## Searching over biaxial strain in the (0001) plane for a target density in AlBSbAs (R3m)

The task is to find the biaxial strain in the (0001) plane at which AlBSbAs (R3m) has a density of 4.46 g/cm³. A result within 0.01 g/cm³ counts. We use PBE in VASP 6.6.1. Keep in mind that we cannot pick any setting we like. Runs exist for -0.75, 0, +0.75 and +1.5 % and nothing else.

The first run is at 0 %. It gives 4.51 g/cm³. Physics tells us that stretching a crystal usually lowers its density. The value is too high, so we step to +1.5 %. The result is 4.41 g/cm³.

Fit a straight line to the last two points. The target falls at roughly +0.75 %. So we run at +0.75 %, the nearest setting. We get 4.46 g/cm³. The result lies within the tolerance. The search is over after three runs.